# Crystals of space group Cm: search by minimum direct gap

Which of the 11 crystals of space group Cm has a minimum direct gap of 4.1 eV, to within 0.2 eV? Calculations with PBEsol in VASP 6.6.1 answer this, taking one candidate at a time.

Known volume per atom of the candidates (earlier calculations):

| candidate | volume per atom (Å³) |
|---|---|
| Ge2Bi2S5 | 24.00 |
| Al2Ga3Sb3P2 | 25.05 |
| Al5B3N8 | 8.67 |
| Al4InBN6 | 10.36 |
| SbAsTe2S | 26.97 |
| Y2TiSiO7 | 13.74 |
| La4LuYO9 | 14.96 |
| GeB12C2 | 8.01 |
| MgAl4GeN6 | 10.90 |
| Al3AsP2 | 21.25 |
| LaY5Al2O12 | 13.21 |

For crystals of space group Cm, earlier results indicate that the minimum direct gap is mostly smaller where the volume per atom is larger. The search uses this as a guide. The first candidate is LaY5Al2O12, with a minimum direct gap of 4.5 eV. The result exceeds the target. The next candidate has a larger volume per atom: La4LuYO9 (14.96 Å³), giving 3.9 eV. This crystal is the one sought, and the search ends after two runs.